# Adjustment of the biaxial strain in the (0001) plane for a chosen band gap of AlInO3 (R3c)

At what biaxial strain in the (0001) plane does the band gap of AlInO3 (R3c) come to 2.24 eV, within 0.01 eV? Calculations with PBEsol in VASP provide the answer. I could run the calculations only at the following settings: 0, +0.75, +1.5 and +2.25 %.

I began at 0 %, which gave 2.40 eV. Since the first result, taken at the outermost setting, was too high, only one direction was left to explore. The next run used +1.5 % and returned 2.24 eV. Since this value lies within the tolerance, no further runs were needed, and the search took two runs in total.